Biaxial strain in the (001) plane required for a target mean nearest-neighbour distance in LuNi4Sn (F-43m)

The aim is to find the biaxial strain in the (001) plane at which LuNi4Sn (F-43m) has a mean nearest-neighbour distance of 2.611 Å, to within 0.001 Å. Calculations were performed with PBE using VASP 6.6.1. Results exist for the settings 0, +0.5, +1 and +1.5 % only. Intermediate settings were not computed.

Starting at 0 %, the value obtained is 2.617 Å. A value that is too high at the outermost setting leaves only one direction open. This was the outcome of the first run, and the search continued with +1 %, which gave 2.606 Å. From the last two points, a linear estimate puts the target at roughly +0.55 %. The nearest setting is +0.5 %, where the result is 2.611 Å. The result is close enough to 2.611 Å, so no further runs are needed. The search took three runs.